We ask at which share of As replaced by P the mean nearest-neighbour distance of AlAsO4 (P3_121) reaches 1.664 Å, within 0.007 Å. We answer this with MACE-MPA-0+D3(BJ) calculations in MACE. Calculations are available only at 0, 33.3, 66.7 and 100 %.

We begin with 0 %, which gives 1.715 Å. The first run used a setting at one end of the range and gave a value that is too high. Only settings on one side remain. The next run therefore uses 66.7 %, which gives 1.619 Å. The last two runs define a straight line. This line meets the target at about 35 %. We use 33.3 %, the nearest available setting, and obtain 1.666 Å. It matches 1.664 Å within the tolerance. The search ends after three runs.